Finding the pressure that gives Ta4PtSnC4 (P3m1) the wanted lattice parameter a

This entry tracks the search for the pressure that brings the lattice parameter a of Ta4PtSnC4 (P3m1) to 3.552 Å, within 0.001 Å, using PET-MAD-S 1.6 calculations in UPET. Runs exist for 0, 1.5, 3 and 4.5 GPa and for no other settings.

The search begins at 0 GPa, with a result of 3.567 Å. So far the result is too high. We know that pressure usually shortens the lattice parameters, so the search moves to 3 GPa. That run gives 3.556 Å. A linear estimate from the last two runs points to about 4.1 GPa. We use 4.5 GPa, the closest setting available, and get 3.552 Å. That result is within the tolerance, which ends the search.